We look for the strain along [0001] under uniaxial stress that brings the mean nearest-neighbour distance of GaIn3As4 (R3m) to 2.626 Å, with a tolerance of 0.001 Å, using PBE calculations in VASP. Calculations are possible at 0, +1.2, +2.4 and +3.6 %, but not at any setting in between.

At 0 %, the first calculation gives 2.606 Å. The value so far is too low. Since stretching a crystal usually moves its atoms apart, the next setting should be +2.4 %, which gives 2.619 Å. A straight line through the last two runs reaches the target at about +3.7 %. The nearest available setting is +3.6 %, which gives 2.626 Å. This is within the tolerance, so the search stops here.